The aim is to find, among 10 crystals of space group C2/c, one with a formation energy of -2.803 eV/atom (tolerance 0.040 eV/atom). Each candidate is calculated in turn with PBE+U in VASP. Known beforehand for each candidate is its mean atomic mass:

```
candidate  mean atomic mass (u)
ZnFeSi2O6                    27
CaNbCrO5                     33
LiVF5                        22
LiNiCu2F7                    30
BaVP2O8                      32
ZnNiSi2O6                    28
Fe2AgSnF9                    39
CaCoF5                       28
TaFePbO5                     65
NdEuC5                       51
```

Among crystals of space group C2/c, a higher mean atomic mass has mostly gone with a higher formation energy in earlier results, so the search uses that. Fe2AgSnF9 first: -2.422 eV/atom. Too high. Moving to a lower mean atomic mass, I ran CaNbCrO5 (mean atomic mass 33 u) and got -2.819 eV/atom. This crystal meets the target within the tolerance. Total: two runs.